Setting the minimum direct gap of In2O3 (R-3c) by biaxial strain in the (11-20) plane

At which biaxial strain in the (11-20) plane does the minimum direct gap of In2O3 (R-3c) reach 2.650 eV, within 0.010 eV? Calculations with HSE06@PBE in GPAW 26.7.0 are used to find out. Before these calculations, the crystal structures were relaxed with PBEsol. The available settings are limited to -1, 0, +1 and +2 %.

Run one is at +1 % and comes out at 2.559 eV.

The result falls short of the target. To see which way to go, a second run at 0 % follows, giving 2.652 eV.

That is within tolerance of the target, so the search stops here after two runs.

Interpolated between the runs, the precise target of 2.650 eV corresponds to about +0.02 %.